Which of 14 films that contain zinc has an ionisation energy of 5.52 eV, to within 0.07 eV? The ionisation energy is calculated for one candidate at a time, with WC in SIESTA. The crystal structures had been relaxed with PBEsol before these calculations were carried out. From previous calculations we already know the band gap of each candidate. These values are collected in the following table.

\begin{tabular}{lrrr}
\hline
candidate & crystal structure & film & band gap (eV) \\
\hline
ZnCd2SeS2(100) & Imm2 & 4.1 Å & 2.50 \\
ZnHg3Te2Se2(010) & Cm & 6.6 Å & 1.27 \\
ZnO(100) & P4\_2/mnm & 11.1 Å & 1.23 \\
ZnCdHgTe3(010) & Imm2 & 6.7 Å & 1.49 \\
ZnBe3Se2S2(11-20) & R3m & 7.2 Å & 2.51 \\
ZnSb(010) & Pbca & 7.7 Å & 0.58 \\
TiZnO3(0001) & R-3 & 4.6 Å & 2.87 \\
MgZn2O3(100) & Cmc2\_1 & 9.7 Å & 2.04 \\
Mg3Zn2O5(110) & I4/mmm & 8.5 Å & 2.08 \\
ZnSiO3(001) & C2/m & 16.6 Å & 2.88 \\
ZnCd3Se3S(010) & Cm & 6.2 Å & 2.12 \\
ZnCd2Te2Se(11-20) & P3m1 & 4.4 Å & 2.30 \\
Mg2Zn3S5(11-20) & R3m & 7.7 Å & 3.07 \\
Mg3ZnO4(10-10) & – & 12 Å, Zn at the surface & 2.36 \\
\hline
\end{tabular}

Among films that contain zinc, a larger band gap has mostly gone with a higher ionisation energy in earlier results. This helps us decide which candidate to try.

For MgZn2O3(100), the first candidate, the calculated ionisation energy is 6.40 eV.

Since the value is too high, we try ZnO(100), whose band gap is smaller at 1.23 eV. The result is 5.54 eV.

As this falls within the tolerance, the search ends with this crystal, after two runs in total.